## A target minimum direct gap among crystals that contain lutetium

Using HSE06@PBE in GPAW, we go through 11 crystals that contain lutetium one at a time, looking for a minimum direct gap of 5.296 eV within 0.050 eV. For the structures, we relied on a prior relaxation with PBEsol.

We start from the known mean atomic mass of each candidate:

```
candidate   structure  mean atomic mass (u)
Lu2AlGaO6          R3                  54.3
NaLiLu2O4       I-4m2                  55.5
LiLuO2       I4_1/amd                  53.5
LiLuF4           P2/c                  43.0
LuTaO4           P2/c                  70.0
LaLuAl2O6      P4/nbm                  46.4
LuAsO4       I4_1/amd                  52.3
LuY5Ta2O14       C2/m                  54.8
La2LuAlO6          Pm                  57.6
LuBi2IO4       P4/mmm                  98.0
LuGaO3           Imm2                  58.5
```

Earlier results give a guide for crystals that contain lutetium: when the mean atomic mass is higher, the minimum direct gap is mostly smaller.

The first candidate, LiLuF4, comes out at 10.083 eV. The value is too high. Going to a higher mean atomic mass, the next candidate is LuBi2IO4 at 98.0 u, giving 2.935 eV. That is too low, so next we take a crystal with a lower mean atomic mass: LuGaO3, whose mean atomic mass is 58.5 u. It gives 5.089 eV. The last two results, joined by a straight line, suggest a mean atomic mass of about 54.7 u. Nearest among the rest is LuY5Ta2O14 with 54.8 u, and it comes out at 5.300 eV. That matches 5.296 eV within the tolerance, so this crystal is our answer.